The aim is to find, among 13 crystals of four elements, a crystal whose Young's modulus is 89.07 GPa within 9.00 GPa. We use r2SCAN+D3(BJ)-ATM in the unnamed code and calculate one candidate at a time. The table below lists the formation energy of each candidate, taken from earlier calculations.

| candidate | structure | formation energy (eV/atom) |
|---|---|---|
| SrHgPI | Pmm2 | -0.9283 |
| Li3Al2GaO6 | C2/m | -2.7396 |
| Ba2NbAlO6 | P4/mmm | -3.2119 |
| MgZn2Si3N6 | P31m | -0.7960 |
| MgZn3Cd2O6 | P31m | -1.6708 |
| In4SbAsP2 | Pmm2 | -0.2949 |
| LaLuSc2O6 | R3 | -3.8449 |
| MgZnSnO4 | Imma | -2.0806 |
| AlGa2As2P | P3m1 | -0.5191 |
| Ga3InTe2Se2 | P3m1 | -0.4943 |
| SrCaHf2O6 | Cmmm | -3.6451 |
| Ga3InTeSe3 | P3m1 | -0.5821 |
| Mg2Zn3CdO6 | P31m | -1.9788 |

Earlier work on crystals of four elements shows that their Young's moduli mostly fall as their formation energies grow, so the formation energy of a candidate is a fair guide to its Young's modulus. The first candidate is Li3Al2GaO6, and its Young's modulus comes out as 262.21 GPa. We need a lower value, so we choose In4SbAsP2 with its higher formation energy of -0.2949 eV/atom. It gives 75.65 GPa. A straight line through the last two points reaches the target at a formation energy near -0.4708 eV/atom. The best match left is Ga3InTe2Se2, with a formation energy of -0.4943 eV/atom, which gives 39.35 GPa. This goes against the rule of thumb, since Ga3InTe2Se2 moved away from the target. The formation energy is clearly not the only factor, and the search goes on. We need a higher value, so we choose SrHgPI with its lower formation energy of -0.9283 eV/atom. It gives 39.35 GPa. That falls short. A crystal with a lower formation energy is next, namely MgZn3Cd2O6 at -1.6708 eV/atom, giving 86.66 GPa. This crystal meets the target of 89.07 GPa, so the search stops after five runs.